### Finding, among crystals that contain indium, a crystal that meets a required minimum direct gap

Among 10 crystals that contain indium, we look for one whose minimum direct gap comes to 1.302 eV within 0.040 eV, calculating the minimum direct gap with PBE+D3(BJ) in Quantum ESPRESSO for one candidate after another. It should be said that the structures were not relaxed in these calculations but had been relaxed beforehand with PBEsol.

The mean atomic mass is already known for every candidate and is listed in the table below.

\begin{tabular}{lrr}
\hline
candidate & structure & mean atomic mass (u) \\
\hline
GaInP2 & P3m1 & 62 \\
AlInO3 & P6\_3/mmc & 38 \\
Ga3In2N5 & C2 & 51 \\
GaInN2 & R3m & 53 \\
Al2InN3 & P6\_3mc & 35 \\
GaInP2 & R3m & 62 \\
AlGaIn2O6 & Cm & 42 \\
LiInPI & R3m & 70 \\
AlGa4In2P7 & Imm2 & 54 \\
Al2InN3 & Cm & 35 \\
\hline
\end{tabular}

Earlier results for crystals that contain indium show that those with a higher mean atomic mass mostly have a smaller minimum direct gap. This guides the choice among the candidates. For the first candidate, GaInN2, the minimum direct gap is found to be 0.272 eV. Being too low, this points towards a lower mean atomic mass. The candidate Al2InN3 (P6_3mc), with a mean atomic mass of 35 u, gives 1.298 eV. The value lies within the tolerance, so this is the crystal the search was meant to find.